### Identifying which of the crystals that contain phosphorus meets a set band gap

Among 14 crystals that contain phosphorus, a crystal with a band gap of 1.33 eV, within 0.10 eV, was sought. Candidates were calculated one after another using GFN1-xTB in tblite 0.8.0.

Earlier calculations had already given volume per atom for every candidate. These values are listed below.

```
candidate  structure  volume per atom (Å³)
B6P5N           P31m                10.778
B8PN7           Fmm2                 9.774
AlB7P8          Fmm2                16.614
AlB3P4         P-4m2                14.135
B4AsP3            Cm                12.264
AlB5P6          Amm2                17.595
B4PN3          Pm-3m                 7.020
GaB3P2N2          Cm                10.724
BP              R-3m                12.106
B8PN7             Pm                 6.631
B5As4P           R3m                12.840
PdB3P3          Amm2                16.416
InB5P6         P-62m                17.335
InB4P5            Cm                14.296
```

Earlier results for crystals that contain phosphorus showed that those with a larger volume per atom mostly had a smaller band gap. This guided the choice of candidates.

The first calculation, for InB5P6, gave 0.00 eV. The result was below the target, so the next candidate had a smaller volume per atom. This was B5As4P (12.840 Å³), which gave 1.39 eV. This crystal met the tolerance, and the search ended with it. In total, two runs were made.